# Finding the pressure at which La2YTaO7 (Cmmm) reaches a set density

At which pressure does the density of La2YTaO7 (Cmmm) reach 6.99 g/cm³, within 0.02 g/cm³? I answer this with PBEsol calculations in SIESTA 5.4.2. Calculations can be run at 0, 2.5, 5, 7.5 and 10 GPa, but not at values in between or beyond these.

My first run is at 0 GPa and gives 6.85 g/cm³. At this point the result was too low. It is known that pressure raises the density, so the next run used 5 GPa and gave 7.10 g/cm³. A linear estimate from the last two runs puts the target near 2.8 GPa, so I run at 2.5 GPa, the closest setting available. It gives 6.98 g/cm³. With that, the target is met and no further runs are needed.

For reference, here are all the runs from this workflow in the order in which they were carried out.

| pressure (GPa) | density (g/cm³) |
|---|---|
| 0 | 6.85 |
| 5 | 7.10 |
| 2.5 | 6.98 |